The question was which strain along [0001] under uniaxial stress brings the transverse strain of Li3NbFe3O8 (R-3m) to 0.187 %, give or take 0.020 %. I answered it with PBE runs in VASP. We can only run it at -1.5, -0.75, +0.75 and +1.5 %.

First I tried +0.75 %. The result was -0.089 %.

We are too low at this point. It is known that a crystal that is stretched in one direction usually shrinks across it. That points to -0.75 %, which gives 0.096 %.

From the last two runs, a linear estimate gives roughly -1.49 %. So I ran -1.5 %, the nearest setting. That gave 0.197 %.

This lies within the tolerance of the target. The search took three runs.